Finding the biaxial strain in the (001) plane that gives Si (diamond) a chosen mean nearest-neighbour distance

Question: at which biaxial strain in the (001) plane does the mean nearest-neighbour distance of Si (diamond) reach 2.343 Å, within 0.001 Å? Calculations with PET-OMat-S in UPET answer it. The accessible settings are limited to -2.4, -1.6, -0.8 and 0 %.

A first run at −1.6 % yields 2.351 Å.

−2.4 % is chosen next, because the value is too high and stretching a crystal usually moves its atoms apart. It gives 2.343 Å. The target 2.343 Å is met within the tolerance, and the search ends.